For FeNi (P4/mmm), which strain along [110] under uniaxial stress gives a maximum zone-centre phonon frequency without LO shift of 506 cm⁻¹? Within 1 cm⁻¹ is close enough. Calculations with EAM in LAMMPS will tell. Calculations can be run at -3, -2, -1 and 0 %, and at no other setting.

A first calculation at 0 % gives 512 cm⁻¹.

The first setting was the outermost one available. Its value was too high. So the remaining choices all lie on one side. We try -2 % next and obtain 501 cm⁻¹.

A straight line through the last two runs reaches the target at about -1.1 %. The nearest setting available is -1 %. It gives 507 cm⁻¹.

This meets the target of 506 cm⁻¹. We stop here.